The aim was to find which of 14 crystals that contain nitrogen has a formation energy of -1.95 eV/atom to within 0.06 eV/atom. Candidates were calculated one after another with VASP at the r2SCAN level. The volume per atom of each candidate, as known from earlier calculations, is listed in the following table.

```
candidate	structure	volume per atom (Å³)
NaAsBrN	R3m	17.21
AlGa4P4N	Cm	18.17
Pb2BrN	R-3m	23.85
Zr3MoN4	P-6m2	11.51
HfVCN	I-4m2	10.60
TaNbN2	P4/mmm	10.70
Ta2RuN3	P3	11.30
Hf2Ti5N7	C2/m	10.19
Zr2NbN3	P-6	12.51
Ga4PN3	Cm	13.81
Pt3N	P6_322	13.76
Zr8Mo4CN3	P-3m1	16.10
GaInBN3	Imm2	10.53
Zr3WMo2N6	P3m1	11.20
```

Among crystals that contain nitrogen, a larger volume per atom has been found in earlier results to go mostly with a higher formation energy, and the selection was guided accordingly.

A value of -1.06 eV/atom was obtained for the first candidate, TaNbN2. This result is too high, so a crystal with a smaller volume per atom was chosen next: Hf2Ti5N7, whose volume per atom is 10.19 Å³. It gave -1.96 eV/atom. This crystal is therefore the one that was sought, and the search was ended.